The search covers 13 crystals of space group Pmmn. Its aim is a formation energy of -1.4710 eV/atom, within 0.1000 eV/atom. Each step is one calculation with PBE in CP2K.

Earlier calculations provide the mean nearest-neighbour distance for all candidates. The table gives them.

| candidate | mean nearest-neighbour distance (Å) |
|---|---|
| InSb | 3.08 |
| Ag3Sn | 2.99 |
| GaSb | 2.90 |
| Ru3Sb | 2.70 |
| CaTi2O5 | 1.90 |
| ZrTiNb2Si4 | 2.61 |
| CaMgF4 | 2.20 |
| ZrHfO4 | 2.07 |
| TaNbP2 | 2.52 |
| TaNbN2 | 2.19 |
| CaCdF4 | 2.38 |
| Ta2O5 | 1.90 |
| HfNbN2 | 2.24 |

For crystals of space group Pmmn, the mean nearest-neighbour distance and the formation energy tend to rise together. A larger mean nearest-neighbour distance usually means a higher formation energy. The search uses this pattern. The calculation for InSb comes first. Its formation energy is -0.0018 eV/atom. The target is lower. Hence Ru3Sb is tried, whose mean nearest-neighbour distance is smaller at 2.70 Å. Its value is 0.2680 eV/atom. The result for Ru3Sb moved away from the target. This runs against the rule of thumb. So the mean nearest-neighbour distance is not all that counts. The search goes on. Since the value is too high, we look for a smaller mean nearest-neighbour distance. HfNbN2 has 2.24 Å. It gives -1.4958 eV/atom. With this result the search is complete after three runs. This crystal is the answer.